Here I determine the pressure at which Si (diamond) reaches a density of 2.75 g/cm³, within 0.03 g/cm³, by calculation with PBEsol in the unnamed code. Runs are only possible at -2, -1, 0, 0.9, 4.5, 9, 15, 22.5 and 30 GPa.

I start at 0 GPa, which gives 2.33 g/cm³.

4.5 GPa is the next setting I try, because the value is too low and pressure raises the density. It yields 2.43 g/cm³.

The straight line through the last two runs crosses the target at about 18.90 GPa. I therefore calculate at 22.5 GPa, the nearest setting, which yields 2.75 g/cm³.

With this I have met the target of 2.75 g/cm³ after three runs.